For Y5Pb3 (P6_3/mcm), the task is to tune the biaxial strain in the (10-10) plane until the volume per atom is 28.363 Å³ to within 0.060 Å³. The calculations were done with PBEsol in Quantum ESPRESSO. Only 0, +1, +2 and +3 % are available as settings for the runs, so intermediate values can't be checked directly.

I started at +2 % and got 29.186 Å³.

The value so far is too high. Since stretching a crystal usually gives it more volume, the next setting to try is 0 %, which gave 28.345 Å³. That's within the tolerance, so the search is done.